To find which of 9 crystals of two elements reaches a band gap of 1.86 eV (within 0.20 eV), candidates were run one by one with PBE0+SOC in the unnamed plane-wave code. Listed below is the mean atomic mass of each candidate, known in advance.

| candidate | mean atomic mass (u) |
|---|---|
| LaS (rock salt) | 85 |
| Li2Se (antifluorite) | 31 |
| GeO2 (rutile) | 35 |
| BaS3 (P-42_1m) | 58 |
| YSb (rock salt) | 105 |
| BAs (zinc blende) | 43 |
| InN (wurtzite) | 64 |
| Ga2O3 (corundum) | 37 |
| Sb2Te3 (tetradymite) | 125 |

Earlier results for crystals of two elements show that those with a higher mean atomic mass mostly have a smaller band gap. This guides the choice of candidates.

1. Starting with Li2Se gives a band gap of 4.35 eV.
2. The value is above target. A higher mean atomic mass should help, so LaS (mean atomic mass 85 u) was run next and gives 0.00 eV.
3. A straight line through the last two results puts the target at a mean atomic mass of about 62 u. Of the remaining candidates, InN comes nearest (64 u), and it gives 1.28 eV.
4. Linear estimate from the last two results: a mean atomic mass of about 54 u. The closest candidate left is BaS3, at 58 u, which yields 3.17 eV.

Search status: closed without a match. Based on the results so far and the rule guiding the search, the wanted crystal should have a mean atomic mass between 58 u and 64 u. None of the untried candidates falls in that range. The closest result was that of InN, at 1.28 eV.